The objective is a density of states near the Fermi level of 0.886 states/eV per atom for Ti3Cu5Mo2 (P3m1), to within 0.005 states/eV per atom, by adjusting the pressure. Each run is a PBEsol calculation in VASP. Calculations are available only at the following settings: 0, 5, 10 and 15 GPa.

A first calculation at 0 GPa yields 0.954 states/eV per atom. The first run used the setting at one end of the available range, and its result was too high. Only settings on one side therefore remain, and the next run uses 5 GPa. It gives 0.918 states/eV per atom. A linear estimate from the last two runs places the target near 9.4 GPa. The run is therefore made at 10 GPa, the closest available setting, and gives 0.888 states/eV per atom. This is within the tolerance of the target, and the search ends.